Target: a volume per atom of 12.753 Å³ for CaHfN2 (R-3m), within 0.010 Å³, to be reached by adjusting the share of Hf replaced by Zr. Runs use SOGGA in VASP. We can run at 0, 33.3, 66.7 and 100 %, nothing in between.

Run one is at 100 % and gives 12.949 Å³. Since the first run was at the end of the range and already came out too high, the search can move in one direction only. 66.7 % gives 12.852 Å³. Following a straight line through the last two runs, about 33 % should hit the target. At 33.3 %, the nearest setting available, the result is 12.756 Å³. Target reached within the tolerance after three runs, so no further runs are needed.